Calculations with r2SCAN in GPAW are used to find the pressure at which the density of PdTe2 (CdI2 type) comes to 8.8 g/cm³, allowing a deviation of 0.1 g/cm³. The available settings are restricted to 0, 1.5, 3 and 6 GPa, and no intermediate values can be computed.

The search begins at 0 GPa, where the value obtained is 8.0 g/cm³. The next run uses 3 GPa and gives 8.4 g/cm³. This setting was chosen because the value so far was too low, and pressure raises the density. Drawing a straight line through the two most recent results, one expects the target at roughly 6.0 GPa. At 6 GPa, the nearest setting to this, the value is 8.8 g/cm³. The result is thus close enough to the target, and the search is complete after three runs.